Here the strain along [0001] under uniaxial stress is varied until the calculated mean nearest-neighbour distance of HfN (NiAs type) lies within 0.0006 Å of 2.2560 Å. All runs use MS-PBEl in VASP 6.6.1. Calculations are limited to a fixed set of settings, namely -2.25, -1.5, -0.75 and 0 %.

The first run, at 0 %, gives 2.2597 Å. It is known that stretching a crystal usually moves its atoms apart. With the value so far too high, the workflow continues on the side this indicates and calculates -0.75 %, which yields 2.2557 Å. The result is within the tolerance, so the workflow accepts it and stops the search. An interpolation between the calculated points places the exact value of 2.2560 Å at about -0.694 %.